## Selection by transverse speed of sound among crystals that contain titanium

Target: a transverse speed of sound of 4.1 km/s within 0.1 km/s, among 12 crystals that contain titanium. Each candidate is calculated in turn with MACE-MPA-0 in MACE 0.3.16. The mean atomic mass of each candidate is already known:

```
candidate            mean atomic mass (u)
ZrTiSn2O6 (R3m)                     47.25
Ti4Al6Co7 (Im-3m)                   45.05
TiNbP2 (Imm2)                       50.68
Ti2GeSnO8 (P-1)                     34.59
CaTiAl2O6 (P4/mmm)                  23.79
TiAl3N4 (Pm)                        23.11
TiNiSi4 (P4/mmm)                    36.48
Ba2TiRuO6 (Fm-3m)                   51.96
TiAlIr (I4mm)                       89.02
TiTa2CN2 (Pm)                       74.97
Hf5TiN6 (C2/m)                      85.36
TiTaNb2Re4 (P2_1/m)                144.93
```

The choice is guided by earlier results for crystals that contain titanium: where the mean atomic mass is higher, the transverse speed of sound is mostly lower.

The first candidate is Ba2TiRuO6, with a transverse speed of sound of 3.6 km/s. This is too low, so a crystal with a lower mean atomic mass comes next: Ti2GeSnO8, with 34.59 u. It gives 4.4 km/s. A straight line through the last two results puts the target at a mean atomic mass of about 41.10 u. Of those left, Ti4Al6Co7 comes nearest (45.05 u) and gives 3.2 km/s. A straight line through the last two points calls for a mean atomic mass of about 37.21 u. TiNiSi4, whose mean atomic mass is 36.48 u, comes nearest and gives 4.2 km/s. This crystal meets the target 4.1 km/s within the tolerance and ends the search after four runs.